The question is at which biaxial strain in the (001) plane the mean nearest-neighbour distance of SrO (rock salt) reaches 2.513 Å, to within 0.001 Å. Calculations with VASP at the LDA level are used to answer it. Calculations are, however, available only at 0, +0.75, +1.5 and +2.25 %, so the answer must be drawn from these settings alone.

The first run, at 0 %, gives 2.540 Å. +0.75 % is taken next, because the first run, made at the outermost setting, returned a value that was too high and so left only one direction open. The value at +0.75 % is 2.530 Å. Drawing a straight line through the two most recent results, one expects the target at roughly +2.02 %. At +2.25 %, the nearest available setting, the value is 2.513 Å. As this is within the tolerance of the target, the search is complete, having required three runs in all.

For reference, every run is gathered in the following table, arranged in the order in which it was made.

| strain (%) | mean nearest-neighbour distance (Å) |
|---|---|
| 0 | 2.540 |
| 0.75 | 2.530 |
| 2.25 | 2.513 |